Among 13 crystals of space group Immm, the search looks for a mean nearest-neighbour distance of 1.83 Å, allowing 0.05 Å. Each candidate is calculated separately with r2SCAN in VASP. For each candidate, the mean atomic mass is known in advance. The table lists it.

| candidate | mean atomic mass (u) |
|---|---|
| Sn5Se4S | 94.15 |
| Ni3Ru2Si10 | 43.94 |
| Nb3RuO8 | 42.32 |
| ZrGe3O8 | 36.43 |
| ZrSi3O8 | 25.29 |
| HfSi2GeO8 | 36.27 |
| TiW3Si8 | 68.67 |
| ZrSn3O8 | 47.95 |
| Co3Ni2Si10 | 38.34 |
| CoNi2Si6 | 38.31 |
| Y2AlN3 | 41.14 |
| VW2Si6 | 65.24 |
| Sn3TeSe2 | 106.95 |

Earlier results for crystals of space group Immm show that those with a higher mean atomic mass mostly have a larger mean nearest-neighbour distance. This guides the choice of candidates. The first candidate is Y2AlN3. Its mean nearest-neighbour distance comes out as 2.23 Å. Above target, so the next candidate is ZrSi3O8, with a lower mean atomic mass of 25.29 u. It gives 1.81 Å. This crystal is the one sought, and the search stops after two runs.